Y3InN4 (R-3m): steering its mean nearest-neighbour distance with the biaxial strain in the (0001) plane

For Y3InN4 (R-3m), the goal is a mean nearest-neighbour distance of 2.422 Å, with a tolerance of 0.003 Å. The setting to vary is the biaxial strain in the (0001) plane, and each run is a PBE calculation in the unnamed plane-wave code. The available runs cover -2.4, -1.2, 0, +1.2 and +2.4 % and nothing in between.

Starting from +1.2 %, the calculation gives 2.435 Å. So far the result is too high, and stretching a crystal usually moves its atoms apart. That points the search toward −1.2 %, where the value becomes 2.406 Å. Treating the change between the last two runs as linear, we expect the target near +0.1 %. The run at 0 %, the nearest available, gives 2.421 Å. This lies close enough to the target to end the search.